The goal here is to find the share of Cd replaced by Zn at which CdO (P6_3/mmc) has a mean nearest-neighbour distance of 1.97 Å, within 0.01 Å. We answer this with r2SCAN, using the unnamed plane-wave code. The set of allowed settings is limited to 0, 16.7, 50, 83.3 and 100 %.

The search begins with a run at 16.7 %, which gives 2.14 Å. The result lies too high. One point alone does not show the trend, so we add a run at 0 %, which yields 2.23 Å. If we draw a straight line through the last two results, it meets the target at roughly 48 %. We use the closest setting, 50 %, and obtain 2.13 Å. The last step went the right way but not far enough. The next run goes further, to 100 %, and gives 1.97 Å. Since this is close enough to 1.97 Å, the search is complete.